Identifying, among crystals of four elements, a crystal with the required mean nearest-neighbour distance

To identify, among 11 crystals of four elements, a crystal with a mean nearest-neighbour distance of 1.639 Å to within 0.030 Å, PBE calculations in the unnamed plane-wave code are carried out for one candidate after another.

The candidates, together with their mean atomic mass, already known, are set out below.

| candidate | structure | mean atomic mass (u) |
|---|---|---|
| AlGaSbAs | Pm | 73.35 |
| V2CrWN2 | P4mm | 60.96 |
| Al3B3PN5 | Amm2 | 17.87 |
| Pd2Pt2Si3Ge | Pm | 94.99 |
| YMgBiSb | P4/nmm | 110.99 |
| Fe2Co2Au3Pt | P4mm | 126.94 |
| Na2LiBi3S6 | C2/m | 72.68 |
| Co3Ni2CuRh2 | Fmm2 | 70.44 |
| Na4SiGeS6 | Cm | 32.09 |
| Ga2In2AsP3 | Pmm2 | 67.12 |
| AlGa2In2Sb5 | R3m | 100.49 |

Among crystals of four elements, a higher mean atomic mass has generally gone together with a larger mean nearest-neighbour distance in earlier results. The search makes use of this. The calculation for Na4SiGeS6, the first candidate, yields 2.378 Å. The next candidate, Al3B3PN5, has a lower mean atomic mass, namely 17.87 u, since the last result was too high. Its value is 1.626 Å. As the value lies within the tolerance of the target, this crystal is the one sought, found after two runs.